Among 11 crystals of three elements, one with a maximum zone-centre phonon frequency without LO shift of 285.89 cm⁻¹, within 20.00 cm⁻¹, is wanted. The calculations are done with SevenNet-0 in SevenNet 0.13.0, candidate by candidate. The mean nearest-neighbour distance of each candidate is known from earlier calculations and is listed below.

```
candidate	structure	mean nearest-neighbour distance (Å)
Co2NiPt3	C2/m	2.64
BeGeN2	I-42d	1.80
AuPdSn8	C222	2.84
Hf2TiC3	P-3m1	2.27
Si5SnC6	P3m1	1.92
NaInS	P4/mmm	2.71
Pd4SiGe	P-6m2	2.56
CaCuSe2	P4/mmm	2.60
Sc3C2F	P-3m1	2.28
InFeO3	cubic perovskite	2.08
Co3Ni3Mo2	P4mm	2.53
```

The choice of candidate is guided by earlier results for crystals of three elements, in which a larger mean nearest-neighbour distance mostly came with a lower maximum zone-centre phonon frequency without LO shift.

A first calculation for BeGeN2 gives 722.23 cm⁻¹. Since the result is above the target, we look for a larger mean nearest-neighbour distance. Sc3C2F, at 2.28 Å, gives 633.61 cm⁻¹. That is too high. Moving to a larger mean nearest-neighbour distance, we take NaInS, whose mean nearest-neighbour distance is 2.71 Å. Its result is 170.82 cm⁻¹. From a linear estimate, a mean nearest-neighbour distance of about 2.60 Å should hit the target. Of the remaining crystals, CaCuSe2 is closest at 2.60 Å, and its result is 171.68 cm⁻¹. The value lies below the target. We therefore choose a crystal with a smaller mean nearest-neighbour distance, namely Co3Ni3Mo2 (2.53 Å), which gives 251.66 cm⁻¹. After five runs, the search ends without a match. From the results so far and the rule that guided the search, the crystal we are looking for should have a mean nearest-neighbour distance between 2.28 Å and 2.53 Å. However, none of the untried candidates falls in that range. The closest result was that of Co3Ni3Mo2, at 251.66 cm⁻¹.